Here we have 15 crystals that contain indium. We want one whose minimum direct gap is 5.813 eV, give or take 0.200 eV. The runs use GLLB-SC in GPAW, one candidate at a time. We did not relax the structures again. They had been relaxed with PBEsol before.

Each candidate's mean atomic mass is known in advance. It is listed below.

| candidate | mean atomic mass (u) |
|---|---|
| Y2GaInO6 (P-6m2) | 45.83 |
| Ga2InN3 (Cm) | 49.38 |
| AlInO3 (R3) | 37.96 |
| InBO3 (R-3c) | 34.73 |
| GaInAsP (Pm) | 72.61 |
| AlInAs2 (I-42d) | 72.91 |
| GaInN2 (P-4m2) | 53.14 |
| Al2GaInSbAs3 (P2_1) | 73.13 |
| Al2InN3 (P-3m1) | 35.13 |
| AlInSbP (Pmm2) | 73.63 |
| ZnIn2S4 (spinel) | 60.47 |
| TaInO4 (I4_1/amd) | 59.96 |
| Al3InSb4 (P-43m) | 85.35 |
| In2S3 (Cc) | 65.16 |
| InCuW2O8 (C2/c) | 56.17 |

The mean atomic mass helps us here. In earlier results for crystals that contain indium, crystals with a higher mean atomic mass mostly had a smaller minimum direct gap.

1. The first candidate is AlInO3. Its minimum direct gap comes out as 4.861 eV.
2. Too low. We need a lower mean atomic mass, so we take InBO3 (34.73 u). It gives 5.742 eV.

It is within the tolerance, so the search ends with this crystal.